# Finding a chosen band gap among crystals of space group Pmm2

Question: which of 8 crystals of space group Pmm2 has a band gap of 0.8 eV, within 0.1 eV? The band gap is calculated for one candidate at a time, with PBE+U in Quantum ESPRESSO. All calculations start from structures relaxed with PBE. The mean atomic mass, already known, is listed for each candidate:

| candidate | mean atomic mass (u) |
|---|---|
| CaTi2PbO6 | 43.90 |
| SrTi2PbO6 | 48.65 |
| Be2Cd2TeSe3 | 75.92 |
| ZnBe2CdTeSe3 | 70.04 |
| ZrTiGe2O6 | 38.03 |
| Ca2ZrTiO6 | 31.52 |
| BaSrZr2O6 | 50.34 |
| BaTi2PbO6 | 53.63 |

For crystals of space group Pmm2, earlier results link a higher mean atomic mass with a smaller band gap in most cases. Candidates are picked with this in mind.

Run 1 is BaTi2PbO6. Result: 2.4 eV. The result is above target. Next comes Be2Cd2TeSe3, whose mean atomic mass is higher at 75.92 u, and it gives 0.8 eV. This is the crystal that was looked for, so the search stops here.